# Tuning the density of ZrO2 (P4_2/nmc) by strain along [001] under uniaxial stress

To find the strain along [001] under uniaxial stress that brings the density of ZrO2 (P4_2/nmc) to 6.22 g/cm³ (within 0.01 g/cm³), a series of PBEsol calculations was run in Quantum ESPRESSO 7.5. Runs are available only at -3, -1.5, 0, +1.5 and +3 %.

The first run, at 0 %, gives 6.15 g/cm³.

Current result: too low. It is known that stretching a crystal usually lowers its density. That points to -3 %, which gives 6.29 g/cm³.

From the last two points, a linear estimate places the target at about -1.5 %. The run at -1.5 %, the closest setting, returns 6.22 g/cm³.

Since this is within tolerance, the search ends after three runs.